A crystal with the wanted density of states near the Fermi level, picked from crystals that contain tungsten

Looking for a density of states near the Fermi level of 0.73 states/eV per atom within 0.02 states/eV per atom among 11 crystals that contain tungsten, calculating one candidate at a time with WC in FLEUR. Structures come from an earlier relaxation with PBEsol.

We already have the mean atomic mass for all candidates, listed here:

| candidate | structure | mean atomic mass (u) |
|---|---|---|
| TiWN2 | P-6m2 | 64.93 |
| WMoO4 | Cmmm | 57.30 |
| Zr2Nb2ReW | C2/m | 123.05 |
| TaWC2 | C2/m | 97.20 |
| NbW2CN2 | P3m1 | 83.44 |
| TaW4 | C2/m | 183.26 |
| TaWMo2 | Cmm2 | 139.17 |
| HfWSi | P3m1 | 130.14 |
| TiWC | P3m1 | 81.24 |
| WMo | R-3m | 139.90 |
| PtW3 | Cu3Au type | 186.65 |

Earlier work on crystals that contain tungsten suggests a rule of thumb: where the mean atomic mass is higher, the density of states near the Fermi level is mostly higher too. We follow it here. Starting with TaWMo2: 0.44 states/eV per atom. Too low, so we chose TaW4, with a higher mean atomic mass of 183.26 u. It gives 0.38 states/eV per atom. That went the wrong way for TaW4. Mean atomic mass clearly isn't the whole story, but the search goes on. As the value is below the target, PtW3 is tried next, having a higher mean atomic mass (186.65 u). It yields 0.74 states/eV per atom. That settles it: this is the crystal we were looking for.